A c-axis phonon-limited resistivity at 300 K of 21.38 μΩ cm, with a tolerance of 1.00 μΩ cm, is to be found among 13 crystals that contain tantalum. Each candidate is calculated separately with PBEsol in the unnamed code.

Values of Drude plasma energy known from earlier calculations are listed below for each candidate:

```
candidate  structure  Drude plasma energy (eV)
Ta2WMo3       P4/mmm                      7.25
Ta2VMoC2        P3m1                      4.08
Zr2TaC2N        P3m1                      5.41
TaNbC2         P-4m2                      5.65
TaNiGe        P6_3mc                      2.72
TaWMoN3         P3m1                      5.58
ZrTaVN3          P-6                      3.19
TaRe2      CdI2 type                      8.17
Ta2Si      CdI2 type                      4.58
TaVN          P4/nmm                      5.05
TaNb2C3        P-3m1                      7.17
Ta3Mo         P4/mmm                      8.19
Ta3Nb2        I4/mmm                      8.60
```

Among crystals that contain tantalum, c-axis phonon-limited resistivity at 300 K mostly falls as Drude plasma energy rises according to earlier results. This trend was used to pick the next candidate.

1. TaWMoN3 was calculated first and gives 60.93 μΩ cm.
2. Too high a value is obtained, so the search moves to a higher Drude plasma energy. Ta3Mo, at 8.19 eV, gives 10.98 μΩ cm.
3. A linear estimate from the last two results places the target near a Drude plasma energy of 7.65 eV. The closest remaining candidate is Ta2WMo3, at 7.25 eV, which gives 4.78 μΩ cm.
4. Against expectation from Drude plasma energy, the result for Ta2WMo3 is further off. Thus Drude plasma energy is not all that counts, and the search proceeds. As the result is below the target, TaNbC2 was chosen next for its lower Drude plasma energy (5.65 eV). This gives 21.50 μΩ cm.

This crystal is thus the one that was sought, found after four runs.